Using B3PW91 in PySCF 2.15.1, we calculate the band gap of one candidate at a time, looking among 8 crystals that contain aluminium for one that gives 4.4 eV within 0.1 eV. The structures used here were relaxed beforehand with PBE+D3(BJ), another method.

Each candidate's mean atomic mass is known in advance and appears in the table.

| candidate | mean atomic mass (u) |
|---|---|
| AlGaTeSe (P3m1) | 75.8 |
| AlBN2 (P-6m2) | 16.5 |
| Al4Te2SeS (P3m1) | 59.3 |
| LaAlTe3 (P3m1) | 109.7 |
| AlB3N4 (Pmm2) | 14.4 |
| InAlN2 (P-6m2) | 42.5 |
| Al2TeSe (P-6m2) | 65.1 |
| Al2PN (P-6m2) | 24.7 |

Earlier results tell us something helpful about crystals that contain aluminium: those with a higher mean atomic mass mostly have a smaller band gap. We let this guide the search.

Starting with LaAlTe3, we get a band gap of 1.4 eV. Too low. The next candidate should have a lower mean atomic mass, so we take Al2PN, at 24.7 u, and get 1.5 eV. Since the value falls short, we look for a lower mean atomic mass. AlB3N4 has 14.4 u, and its result is 4.4 eV. This lies within the tolerance, so the search ends with this crystal.